We search for the share of Te replaced by Se that brings the bulk modulus of AgTe3 (Im-3m) to 59.6 GPa, with a tolerance of 0.5 GPa. Each run uses MACE-MPA-0 in MACE 0.3.16. Only the settings 0, 33.3, 66.7 and 100 % are available for runs.

The search begins at 0 %, with a result of 47.2 GPa. The first result, taken at an end of the range, was too low. This leaves only one direction open. Running with 66.7 % gives 58.2 GPa. Still on the same side of the target, we go on to 100 %. This gives 60.7 GPa. The target of 59.6 GPa falls between the results for 66.7 % and 100 %. These are neighbouring settings, and no setting between them is available. Neither result is close enough. The nearest is 100 %, with 60.7 GPa, and a straight line between the two results reaches the target at roughly 85 %.